The target is a band gap of 5.15 eV for HfGeN2O (Cc), within 0.01 eV. I varied the biaxial strain in the (001) plane and calculated each setting with mBJ in VASP. The structures were not relaxed with the method used here. That step was done with HSE06. Any run would have to use one of -1.5, -1, -0.5 and 0 %.

I started at -1 %. That gives 5.11 eV. This is too low. I needed a second point to see the direction. At -1.5 % I get 5.15 eV. That result meets the target within the tolerance. No further runs are needed.